We look for a crystal with a Debye temperature of 233 K, give or take 10 K, among 12 crystals that contain oxygen. Each candidate is calculated in turn with MACE-MPA-0 in MACE 0.3.16.

For every candidate we already know the mean atomic mass, as listed below.

```
candidate  structure  mean atomic mass (u)
GdGaO3           R3c                    55
NiPbBi2O6         R3                    78
Rb8SiGeO8         P1                    51
VSiO4         I4_1md                    24
InCu7O4         P2/m                    52
Sc3BiO6          R-3                    44
Y2ScGaO6          R3                    39
Y2TaNbO8          C2                    48
MgOsO3          R-3c                    53
Sr2HfGeO6      Fm-3m                    52
Ga2InBiO6      P-3m1                    56
SrHfO2           R3m                    75
```

In crystals that contain oxygen, as earlier results show, the Debye temperature mostly decreases as the mean atomic mass becomes higher. This served as our guide in the search. The search begins with VSiO4. Its Debye temperature is 865 K. To bring the value down, we take SrHfO2, which has a higher mean atomic mass (75 u). This gives 233 K. That matches the target of 233 K, and the search stops after two runs.